We searched for the biaxial strain in the (0001) plane that brings the band gap of Cu3BiS3 (R-3) to 0.63 eV within 0.01 eV, calculating each setting with PBE in CP2K. The available runs are restricted to -1.6, -0.8, 0, +0.8 and +1.6 %, and intermediate settings were not computed.

The search began at 0 %, where the value is 0.56 eV.

That falls short of the target. To learn which way to move, we ran a second calculation at -0.8 %, with a result of 0.63 eV.

The result falls within the tolerance, so no further runs are needed. In total the search took two runs.